The change in volume per atom of ZrHfNbVO8 (I-4) as a function of pressure

At which pressure does the change in volume per atom of ZrHfNbVO8 (I-4) reach -2.0 %, within 0.1 %? This is answered by calculations with MACE-MPA-0 in MACE. The admissible settings are 1.5, 3, 4.5 and 6 GPa, and no values between them are computed.

A first calculation at 6 GPa gives -3.7 %.

An extreme setting was used first, and the value it produced is below the target. Because no setting lies further out, the search proceeds inward to 4.5 GPa, which gives -2.9 %.

A straight line through the last two runs reaches the target at about 2.8 GPa. The nearest available setting is 3 GPa, which gives -2.0 %.

Since this value is within the tolerance, no further run is needed. In total, the search took three runs.